The band gap of CaF2 (fluorite) as a function of the share of Ca replaced by Cd

At which share of Ca replaced by Cd does the band gap of CaF2 (fluorite) come to 6.172 eV, within 0.200 eV? This question is answered here with TASK calculations in VASP. The geometries were not relaxed as part of these calculations, but had been relaxed beforehand with r2SCAN. Only the settings 0, 25, 50, 75 and 100 % were available for the runs.

I started with a run at 50 %, which gives 6.762 eV. Since the value is too high and a single run cannot tell which direction to move in, a second run at 0 % was needed, and it gives 10.519 eV. The last step went in the wrong direction, so the next run was made on the other side at 75 %, which gives 6.052 eV. That is within the tolerance, so this run concluded the search.